Searching crystals that contain germanium for a set maximum zone-centre phonon frequency without LO shift

Which of 8 crystals that contain germanium had a maximum zone-centre phonon frequency without LO shift of 764.82 cm⁻¹, within 20.00 cm⁻¹? We calculated one candidate after another with SevenNet-l3i5 in SevenNet.

The table below lists the mean nearest-neighbour distance of each candidate from earlier calculations.

| candidate | structure | mean nearest-neighbour distance (Å) |
|---|---|---|
| Mn2SiGe | P2_1 | 2.344 |
| In2SiGeO7 | Cm | 1.774 |
| W2MoSi5Ge | Cm | 2.623 |
| ZrGe5N8 | R-3m | 1.963 |
| HfTiSi3Ge | C2 | 2.629 |
| ZrHfGe2O8 | C222 | 1.954 |
| Nb3Co3Si2Ge | P-6 | 2.451 |
| Ti3CoPd2Ge3 | Amm2 | 2.486 |

We relied on a trend seen earlier for crystals that contain germanium, where those with a larger mean nearest-neighbour distance mostly had a lower maximum zone-centre phonon frequency without LO shift.

The search began with ZrHfGe2O8, at 826.45 cm⁻¹. Too high: the next choice was ZrGe5N8, whose mean nearest-neighbour distance was larger at 1.963 Å. The result was 775.81 cm⁻¹. That matched the target of 764.82 cm⁻¹, so the search stopped after two runs.